Using PET-OMat-S in UPET 0.3.1, I calculate the volume per atom of 8 crystals that contain magnesium one by one until one comes to 12.30 Å³, within 0.40 Å³. The mean atomic mass is known for all candidates. The table below shows it.

<table>
<tr><th>candidate</th><th>structure</th><th>mean atomic mass (u)</th></tr>
<tr><td>Mg2As2O7</td><td>C2/m</td><td>28.2</td></tr>
<tr><td>Mg3Cd</td><td>P6_3/mmc</td><td>46.3</td></tr>
<tr><td>Mg2ZnCdS4</td><td>Pm</td><td>44.3</td></tr>
<tr><td>MgNi4S8</td><td>R-3m</td><td>39.7</td></tr>
<tr><td>Mg2ZnCdO4</td><td>Cm</td><td>36.3</td></tr>
<tr><td>MgZn3O4</td><td>P-43m</td><td>35.6</td></tr>
<tr><td>MgHg4Se5</td><td>I-4m2</td><td>122.2</td></tr>
<tr><td>Mg7Pd3</td><td>Im-3m</td><td>48.9</td></tr>
</table>

Among crystals that contain magnesium, earlier results show that a higher mean atomic mass mostly comes with a larger volume per atom. So I use the mean atomic mass to decide which candidate to try.

I begin the search with Mg2ZnCdS4 and obtain 23.09 Å³. This is too high, so I take a crystal with a lower mean atomic mass next: Mg2As2O7, whose mean atomic mass is 28.2 u. It gives 12.32 Å³. This is the crystal I was after, which ends the search.